## Search over pressure for the density of NbS2 (P6_3/mmc)

Target: a density of 5.079 g/cm³ for NbS2 (P6_3/mmc), to within 0.030 g/cm³. Variable: pressure. Calculations: PBE+D3(BJ), GPAW 26.7.0. Calculations are available only at 0, 2, 4, 6 and 8 GPa.

The first run, at 2 GPa, gives 4.819 g/cm³. It is known that pressure raises the density. As the value so far is too low, the search continued with 6 GPa. The result was 5.069 g/cm³. The deviation from the target 5.079 g/cm³ is within the tolerance, so the search stops here.